At which biaxial strain in the (100) plane does the band gap of Sn4TeSeS2 (Pm) reach 0.496 eV, within 0.009 eV? This was determined by rev-vdW-DF2 calculations in VASP 6.6.1. The setting may take the values -1, -0.5, 0, +0.5 and +1 % and no others.

At -0.5 %, the initial calculation yields 0.406 eV. A second run at +0.5 % is needed to find the direction, since the value so far is too low. It returns 0.500 eV. The tolerance is satisfied with this run, which concludes the search after two runs. Between the runs, interpolation gives about +0.457 % as the setting for precisely 0.496 eV.